Tuning the mean nearest-neighbour distance of SnO (P4/nmm) by biaxial strain in the (001) plane

At which biaxial strain in the (001) plane does the mean nearest-neighbour distance of SnO (P4/nmm) come to 2.212 Å, within 0.001 Å? Calculations with LDA in CP2K 2026.2 are used to answer this. Results can be obtained for 0, +0.5, +1 and +1.5 %, and for no setting in between or beyond.

Starting at 0 %, the result is 2.208 Å. The next run uses +0.5 % and gives 2.212 Å. It was chosen because the value so far is too low and stretching a crystal usually moves its atoms apart. With this result the target of 2.212 Å is met within the tolerance, after two runs in total.